### Reaching a target band gap in Si4GeC5 (I-4) by adjusting the strain along [110] under uniaxial stress

This section asks what strain along [110] under uniaxial stress brings the band gap of Si4GeC5 (I-4) to 0.97 eV. A tolerance of 0.02 eV applies, and the calculations use PBEsol in GPAW. The accessible settings are limited to -3, -2, -1 and 0 %.

The first setting tried is 0 %. It gives 1.35 eV.

The first run used an extreme setting, and its value was too high. Only settings on one side therefore remain. The next run uses -1 %. It gives 1.25 eV.

Drawing a straight line through the two latest points places the target near -3.8 %. The run is made at -3 %, the nearest available setting, and gives 0.98 eV.

The target of 0.97 eV is thus met within the tolerance. The search ends after three runs.